The question here is which strain along [110] under uniaxial stress gives NiCu2Ag (I-4m2) a transverse strain of −0.9 %, within 0.1 %, and we settled it with r2SCAN calculations in VASP 6.6.1. The available runs are restricted to -2.4, -1.2, +1.2 and +2.4 %, and intermediate settings were not computed.

A first calculation at −1.2 % yields 0.4 %. So far the result is too high. Because a crystal that is stretched in one direction usually shrinks across it, the search continued with +1.2 % and obtained −0.4 %. From a straight line through the two latest points, the target should lie at about +2.7 %. The closest setting, +2.4 %, gives −0.9 %. This lies within the tolerance around the target of −0.9 %, so the search ends after three runs.

For reference, the runs just described are summarised below in the order in which they were performed.

| strain (%) | transverse strain (%) |
|---|---|
| −1.2 | 0.4 |
| 1.2 | −0.4 |
| 2.4 | −0.9 |